**Screening of crystals of space group P6_3/mmc that contain germanium for formation energy**

Calculations with PET-OMat-S in UPET, made for one candidate at a time, are used to identify which of 10 crystals of space group P6_3/mmc that contain germanium has a formation energy of -0.67 eV/atom, within 0.01 eV/atom.

Values of the mean nearest-neighbour distance, taken from earlier calculations, are shown for every candidate in the table.

```
candidate	mean nearest-neighbour distance (Å)
Cr2GeC	2.14
NiPdGe	2.52
NiPtGe	2.54
MnNiGe	2.44
MnPtGe	2.62
LaCuGe	2.75
LaCrGe3	2.63
Pt2Ge	2.59
Fe3GeC2	2.03
Ni2Ge	2.39
```

Guided by earlier results for crystals of space group P6_3/mmc that contain germanium, in which a larger mean nearest-neighbour distance mostly came with a lower formation energy, the search picks its candidates accordingly.

For the first candidate, Ni2Ge, the formation energy comes out as -0.28 eV/atom. This is too high, so a crystal with a larger mean nearest-neighbour distance comes next: LaCuGe, whose mean nearest-neighbour distance is 2.75 Å. It gives -0.67 eV/atom. In total two runs were needed to find the crystal that was looked for.